Finding the share of Sc replaced by Ga that gives Sc2GeO5 (C2/c) a target mean nearest-neighbour distance

At which share of Sc replaced by Ga does the mean nearest-neighbour distance of Sc2GeO5 (C2/c) reach 1.8713 Å, within 0.0020 Å? We answer this with MACE-MPA-0 calculations in MACE 0.3.16. Only the settings 0, 33.3, 41.7, 91.7 and 100 % can be used.

The first run, at 0 %, gives 1.8846 Å. The search started at an end of the range. That result is too high. The remaining settings all lie on one side. We run 41.7 % next and obtain 1.8656 Å. From a straight line through the last two points, the target lies at about 29.2 %. The run at 33.3 % gives 1.8706 Å. This value is within the tolerance of the target. The search took three runs in total.